This section searches 11 crystals of three elements for a Young's modulus of 388.37 GPa within 9.00 GPa, calculating one candidate at a time with PET-OMAD-S in UPET.

Values of the volume per atom are available for every candidate from prior calculations. They are given in the table.

```
candidate          volume per atom (Å³)
Zn4SO3 (P-43m)                    13.38
CaGe2Sn (P4/mmm)                  21.58
ZrTaN2 (Pmma)                     11.01
TiCu6Mo (Pmm2)                    12.42
Al8RuOs3 (Immm)                   13.75
Si5Ge6Sn (P-4m2)                  22.30
Al2InSb3 (P3m1)                   30.84
InPd2Ge (Pmn2_1)                  17.09
AlTlSb2 (P-4m2)                   32.59
HfIn3N4 (Pm-3m)                   12.49
In5Sb2As3 (I-4m2)                 30.71
```

In earlier results for crystals of three elements, the volume per atom and the Young's modulus mostly move in opposite directions, a larger volume per atom corresponding to a lower Young's modulus. This trend directs the search.

The first calculation, for CaGe2Sn, yields a Young's modulus of 61.43 GPa. Too low a result calls for a smaller volume per atom. The candidate ZrTaN2, at 11.01 Å³, gives 394.63 GPa. This is the crystal that was looked for, and the search stops here.